The aim is to find the share of Sc replaced by Al at which Sc2O3 (R-3c) has a longitudinal speed of sound of 8.88 km/s to within 0.02 km/s. Each run is a PBEsol calculation in the unnamed code. Calculations are available only at 0, 25, 50, 75 and 100 %.

A first calculation at 75 % returns 9.73 km/s. With the value too high and only one point so far, the next calculation is placed at 50 %, which yields 8.95 km/s. The last step helped but fell short. The run at 0 %, further along, gives 8.68 km/s. The target sits between the results for 0 % and 50 %. The intermediate setting 25 % gives 8.89 km/s. With the result this close to 8.88 km/s, within the tolerance, no further runs are needed. The search took four runs.